This entry searches 10 crystals of space group P4mm that contain platinum for a density of states near the Fermi level of 0.75 states/eV per atom within 0.03 states/eV per atom, calculating one candidate at a time by PBEsol in the unnamed plane-wave code. Each candidate's mean atomic mass is given below. These values are known before the search starts.

```
candidate  mean atomic mass (u)
MnFeNiPt                     91
Al3PtRhRu                    80
TiAlPt2                     116
Cu2PtRh                     106
Al3NiPtRu                    73
Al3CoAgPt                    74
Al3CoPtIr                    88
NbAlPtRu                    104
CoPtIrRu                    137
CoPtRhRu                    114
```

I choose candidates with the help of earlier results for crystals of space group P4mm that contain platinum: in these, the mean atomic mass and the density of states near the Fermi level mostly rise together, so a higher mean atomic mass points to a higher density of states near the Fermi level. I start with Al3CoAgPt and obtain 0.35 states/eV per atom. To bring the value up I take Al3CoPtIr, whose mean atomic mass of 88 u is higher. It yields 0.36 states/eV per atom. The result stays under the target, so the next candidate should have a higher mean atomic mass. For Cu2PtRh, with 106 u, I get 1.16 states/eV per atom. A linear estimate from the last two results places the target near a mean atomic mass of 97 u. The closest remaining candidate is MnFeNiPt (91 u). It gives 0.76 states/eV per atom. This crystal meets the target of 0.75 states/eV per atom, so the search ends here.